For Ti3Nb2C2N3 (Imm2), the biaxial strain in the (001) plane is sought at which the volume per atom equals 10.231 Å³ to within 0.010 Å³. Each run uses MACE-MPA-0 in MACE 0.3.16. The available settings are limited to -2.25, -1.5, -0.75 and 0 %.

The first run, at 0 %, gives 10.325 Å³. The value so far is too high. Since stretching a crystal usually gives it more volume, the next setting is -0.75 %, which gives 10.228 Å³.

The target value 10.231 Å³ is reached within the tolerance, which ends the search. Interpolating between the runs gives about -0.727 % for exactly 10.231 Å³.